# Finding the biaxial strain in the (100) plane that gives KPH2SO3 (Cm) the minimum optical phonon frequency we want

Which biaxial strain in the (100) plane gives KPH2SO3 (Cm) a minimum optical phonon frequency of 75.31 cm⁻¹, to within 0.50 cm⁻¹? We find out by calculating with PBEsol in VASP 6.6.1. The settings we can actually compute are 0, +1, +2 and +3 %, and that is the full list.

At 0 %, our first calculation gives 82.93 cm⁻¹. Starting at an end of the range, we get a value that is too high. That leaves one direction to search in. +1 % comes next and gives 79.21 cm⁻¹. We take a linear estimate through the last two runs: about +2.0 %. The nearest available setting, +2 %, gives 75.21 cm⁻¹. We now hit 75.31 cm⁻¹ within the tolerance, which finishes the search after three runs.